Locating a given maximum atomic spin moment among films that contain tellurium

A search was made among 11 films that contain tellurium for a maximum atomic spin moment of 0.97 μB, within 0.10 μB, with each candidate calculated in turn using PBE in GPAW. For each candidate, the mean nearest-neighbour distance obtained in earlier calculations is listed in the table that follows.

```
candidate,crystal structure,film,mean nearest-neighbour distance (Å)
MnTe(11-20),NiAs type,4.2 Å,2.76
Mn3P2Te(100),–,"8 Å, Te at the surface",2.37
Fe2TeSe(11-20),P-6m2,6.0 Å,2.35
MnCrTe2(11-20),R3m,4.4 Å,2.71
Ce2TeO2(101),I4/mmm,3.9 Å,2.40
CrFeTe2(010),Imm2,5.7 Å,2.61
MnFeTe2(10-10),P-3m1,3.6 Å,2.67
CrGeTe2(100),Pnnm,10.2 Å,2.78
LaCeTeO2(100),I4mm,4.1 Å,2.44
MnCdTe2(100),Pmn2_1,4.6 Å,2.70
CrTe(11-20),NiAs type,8.3 Å,2.76
```

For films that contain tellurium, previous results indicated that the mean nearest-neighbour distance and the maximum atomic spin moment mostly rose together, those with a larger mean nearest-neighbour distance having a larger maximum atomic spin moment. This informed the selection. For CrGeTe2(100), the first candidate, the calculated maximum atomic spin moment was 3.48 μB. The value lay above the target, so the search moved to a smaller mean nearest-neighbour distance. For Ce2TeO2(101), with 2.40 Å, the calculation gave 0.89 μB. The value agreed with the target of 0.97 μB, so this crystal was taken as the one sought.